We want the biaxial strain in the (110) plane at which the in-plane stress of CaSn3 (Cu3Au type) reaches 1.550 GPa, within 0.300 GPa, and we find it with r2SCAN calculations in VASP. The settings we can actually compute are -3, -1.5, +1.5 and +3 %, and that is the full list.

We begin with +3 %, which gives 2.621 GPa.

Right now we are too high. Here the physics helps: more stretching needs more tensile stress. That points us to -1.5 %, which gives -1.549 GPa.

We take a linear estimate through the last two runs: about +1.8 %. The nearest available setting, +1.5 %, gives 1.404 GPa.

We now hit 1.550 GPa within the tolerance, which finishes the search after three runs.